The entropy at 298 K of Cr (bcc) is to reach 28.0 J/(K·mol of atoms) within 0.5 J/(K·mol of atoms). The share of Cr replaced by W needed is found by calculations with PET-OMAD-S in UPET 0.3.1. Runs are possible only at 0, 25, 50, 75 and 100 %.

The first run, at 100 %, gives 33.8 J/(K·mol of atoms).
50 % is tried next, as the first run, made at the outermost setting, came out too high and left settings on one side only. Result: 28.1 J/(K·mol of atoms).
That matches 28.0 J/(K·mol of atoms) within tolerance, and the search stops here, after two runs.